For Sc2InN3 (Immm), the biaxial strain in the (001) plane giving a minimum direct gap of 2.43 eV within 0.01 eV is located by calculations with mBJ in VASP 6.6.1. All structures were relaxed with PBEsol before these calculations. Calculations are available only at the following settings: -2.4, -1.2, 0, +1.2 and +2.4 %.

The first run, at 0 %, gives 2.59 eV. The value is too high. One run does not indicate the direction, so a second run follows at -2.4 %, giving 2.43 eV. The deviation from the target is within the tolerance. The search therefore ends.